### Searching films with (11-20) faces for a wanted electron affinity

Task: among 11 films with (11-20) faces, find one with an electron affinity of 4.49 eV, within 0.10 eV. Each candidate is calculated separately with PBE0@PBE in GPAW 26.7.0. Before these calculations, the structures had been relaxed with another method, PBEsol.

Known from earlier calculations, the band gap of each candidate is given in the following table.

| candidate | crystal structure | film | band gap (eV) |
|---|---|---|---|
| GaAlN2(11-20) | R3m | 9.4 Å | 4.0 |
| RbKCl2(11-20) | R-3m | 11.3 Å | 6.3 |
| TaAgO3(11-20) | R-3c | 8.2 Å | 4.3 |
| NaTaO3(11-20) | R3c | 8.2 Å | 5.4 |
| ZnCdTe2(11-20) | R3m | 8.9 Å | 3.1 |
| Ca2BrCl3(11-20) | P-6m2 | 4.7 Å | 6.7 |
| Al2GaP3(11-20) | P3m1 | 7.7 Å | 2.6 |
| Al2GaAs2P(11-20) | P3m1 | 5.9 Å | 1.6 |
| Sr2SO(11-20) | R-3m | 3.9 Å | 4.0 |
| Si(11-20) | P6_3/mmc | 15.3 Å, H-capped | 2.1 |
| AlAs(11-20) | wurtzite | 10.0 Å | 2.9 |

In earlier results for films with (11-20) faces, crystals with a larger band gap mostly show a smaller electron affinity. That is the rule used here to select candidates.

1. The search begins with Al2GaP3(11-20), whose electron affinity is 3.79 eV.
2. Since the result is too low, we pick a crystal with a smaller band gap, namely Al2GaAs2P(11-20) (1.6 eV), and get 4.51 eV.

Since the result lies within the tolerance, the search is over and this crystal is the one sought.